### The density of crystals of space group I4/mmm: a screening study

The task is to find, among 13 crystals of space group I4/mmm, one with a density of 6.498 g/cm³, within 0.200 g/cm³. Candidates are calculated one after another with MACE-MPA-0+D3(BJ) in MACE 0.3.16.

The table gives the known mean atomic mass of every candidate.

```
candidate      mean atomic mass (u)
GaO                           42.86
Sr2PbO4                       63.78
Sc3In2N5                      43.45
Sr2SnO4                       51.14
Ca4Sb2O                       59.98
Ba4Hf2TiSnO12                 63.24
Ca4As2O                       46.59
Cs2MnF4                       56.68
Sr2Ca2As2O                    60.18
HfSn2O6                       56.88
AlO                           21.49
Lu2MgO4                       62.61
K2MnF4                        29.88
```

For crystals of space group I4/mmm, earlier results suggest that the density is mostly higher where the mean atomic mass is higher. We use this as a guide.

Sr2Ca2As2O is the first candidate. Its result is 3.924 g/cm³. This is too low, so we move to a crystal with a higher mean atomic mass: Sr2PbO4, with 63.78 u. It gives 6.477 g/cm³. The result is within the tolerance, so this is the crystal we were looking for.